# Search for a target maximum atomic spin moment among crystals of two elements

The question is which of 9 crystals of two elements has a maximum atomic spin moment of 1.76 μB, within 0.07 μB. The maximum atomic spin moment is calculated for one candidate at a time with vdW-DF in SIESTA. Structural relaxation had been performed separately, with PBE, before the values reported here were computed.

The table below lists the density of states near the Fermi level of each candidate, as obtained in earlier calculations.

| candidate | structure | DOS within 0.2 eV of the Fermi level (states/eV per atom) |
|---|---|---|
| Co5Ir | Amm2 | 1.1 |
| CrPd3 | R-3m | 1.2 |
| CoCu | WC type | 1.0 |
| FeNi | P4/nmm | 0.9 |
| MnNi | P4/mmm | 0.7 |
| FePd3 | Cu3Au type | 0.8 |
| FePd3 | I4/mmm | 0.7 |
| MnCo3 | Pmmm | 1.6 |
| FePd3 | Fm-3m | 0.7 |

In earlier results for crystals of two elements, the densities of states near the Fermi level and maximum atomic spin moments mostly move in opposite directions: a higher density of states near the Fermi level goes with a smaller maximum atomic spin moment. The search draws on this.

For FePd3 (Fm-3m), the first candidate, the result is 3.37 μB.

The result lies above the target. Moving to a higher density of states near the Fermi level, the next candidate is CrPd3 (1.2 states/eV per atom), which gives 1.68 μB.

A linear estimate through the last two points indicates a density of states near the Fermi level of about 1.2 states/eV per atom for the target. The remaining candidate nearest to this is Co5Ir, at 1.1 states/eV per atom, which gives 1.72 μB.

The result matches the target of 1.76 μB within the tolerance, so this crystal is the one sought, found after three runs.